# Searching crystals that contain arsenic for a given mean nearest-neighbour distance

Here the aim is to find, among 13 crystals that contain arsenic, one with a mean nearest-neighbour distance of 2.45 Å, within 0.01 Å. The calculations use GFN1-xTB in tblite and cover one candidate at a time. The table lists each candidate with its mean atomic mass, which is already known.

| candidate | structure | mean atomic mass (u) |
|---|---|---|
| In3TlAs4 | P3m1 | 106 |
| Al5AsP4 | I-4 | 33 |
| Al3Ga5As8 | P3m1 | 64 |
| AlB3As2P2 | R3m | 34 |
| GaAl3As4 | P3m1 | 56 |
| Ga3AsP2 | Imm2 | 58 |
| Al4Ga3InAs2P6 | Pm | 48 |
| In4SbAsP2 | P-42m | 90 |
| In3BAs2P2 | Cm | 71 |
| Al2Ga2SbAsP2 | C2 | 57 |
| Al2Ga3As2P3 | Imm2 | 51 |
| AlGa2InSbAs3 | Pmm2 | 78 |
| AlIn3AsP3 | P3m1 | 67 |

Earlier results for crystals that contain arsenic show that those with a higher mean atomic mass mostly have a larger mean nearest-neighbour distance. This guides the choice. The first calculation is for AlIn3AsP3. Its mean nearest-neighbour distance is 2.51 Å. Since this is too high, Al2Ga2SbAsP2 is chosen next. Its mean atomic mass, 57 u, is lower. It gives 2.42 Å. A straight line through the last two results puts the target at a mean atomic mass of about 60 u. Of the candidates left, Ga3AsP2 comes nearest, at 58 u. It gives 2.45 Å. This crystal fits. Three runs were made in all.